The aim here is to find which of 13 crystals of the NiAs type has a mean nearest-neighbour distance of 2.4767 Å within 0.0200 Å, calculating the mean nearest-neighbour distance with PBEsol in Quantum ESPRESSO for one candidate at a time. The mean atomic mass, already known for each candidate, is listed in the following table.

| candidate | mean atomic mass (u) |
|---|---|
| NiAg | 83.28 |
| LaTe | 133.25 |
| AlRu | 64.03 |
| AlRh | 64.95 |
| MgSe | 51.64 |
| PdSb | 114.09 |
| CrAs | 63.46 |
| CrGe | 62.31 |
| ScN | 29.48 |
| NbN | 53.46 |
| AuSn | 157.84 |
| BeS | 20.54 |
| CdRh | 107.66 |

The choice of candidates was guided by a trend seen earlier for crystals of the NiAs type: where the mean atomic mass is higher, the mean nearest-neighbour distance is mostly larger as well.

1. The search begins with NbN, which gives a mean nearest-neighbour distance of 2.1931 Å.
2. As the result falls short of the target, NiAg, with a higher mean atomic mass of 83.28 u, is calculated next and gives 2.6697 Å.
3. Drawing a straight line through the last two points gives a mean atomic mass of roughly 71.20 u for the target, and the nearest remaining candidate, AlRh (64.95 u), yields 2.5592 Å.
4. Being too high, the result leads to CrGe, a candidate with a lower mean atomic mass of 62.31 u. Its calculation gives 2.4634 Å.

This is the crystal that was sought, and the search ends here.